# Which of the crystals of space group Pm that contain silicon has the transverse speed of sound we need

To find a crystal with a transverse speed of sound of 2.88 km/s (within 0.07 km/s) among 14 crystals of space group Pm that contain silicon, I ran MACE-MPA-0 calculations in MACE 0.3.16, one candidate after another. Earlier calculations already give us the volume per atom for every candidate, listed here:

| candidate | volume per atom (Å³) |
|---|---|
| Ti2CoPdSi4 | 14.59 |
| Hf2NbNiSi4 | 15.44 |
| Ni7PtSi6Ge2 | 12.91 |
| Zr2Ni2SiGe3 | 15.81 |
| TiSi2GeO8 | 9.08 |
| Zr3Si4SnS2O14 | 12.93 |
| ZrPd3Si2Ge2 | 16.75 |
| ZrTaSi2 | 16.38 |
| SiGeSn2 | 28.19 |
| VCo3Ni2SiGe2 | 11.93 |
| CoPtRu6Si8 | 13.72 |
| PtIrSi | 14.41 |
| Ni3RuSi4 | 12.62 |
| PtRu3Si3Ge | 14.43 |

Earlier results for crystals of space group Pm that contain silicon show that those with a larger volume per atom mostly have a lower transverse speed of sound, and I used that to guide the choice.

For Ni3RuSi4, the first candidate, the transverse speed of sound came out as 3.59 km/s.

Too high, so I moved to a crystal with a larger volume per atom, namely Zr2Ni2SiGe3 (15.81 Å³), which gave 2.49 km/s.

A linear estimate from the last two points suggests a volume per atom of roughly 14.68 Å³. The closest remaining candidate is Ti2CoPdSi4 at 14.59 Å³, which gave 2.98 km/s.

That is too high, so the next candidate had a larger volume per atom: Hf2NbNiSi4, at 15.44 Å³. It gave 2.85 km/s.

This crystal fits the target, so no further candidates needed checking.